The question is which of the 10 crystals of space group P3m1 reaches a band gap of 3.70 eV within 0.20 eV. Each candidate gets its own calculation with r2SCAN in the unnamed plane-wave code.

The table below gives the volume per atom of each candidate, taken from earlier calculations.

| candidate | volume per atom (Å³) |
|---|---|
| YAl3N4 | 12.1 |
| AlB2P3 | 14.4 |
| YGa3N4 | 12.9 |
| BN | 6.0 |
| GaIn2P3 | 23.9 |
| ScAl7N8 | 10.9 |
| GaAl3N4 | 10.7 |
| YIn3N4 | 16.2 |
| Al2BN3 | 9.0 |
| SiGe5 | 22.3 |

Among crystals of space group P3m1, those with a larger volume per atom mostly have a smaller band gap. Earlier results show this. The search uses it. The first calculation, for SiGe5, gives 0.64 eV. The result is below the target, so a crystal with a smaller volume per atom comes next. This is YGa3N4, with 12.9 Å³. Its result is 1.97 eV. Since this falls short of the target, the search moves to a smaller volume per atom. Al2BN3 has 9.0 Å³ and gives 3.67 eV. This crystal is the one sought. No further candidates need checking.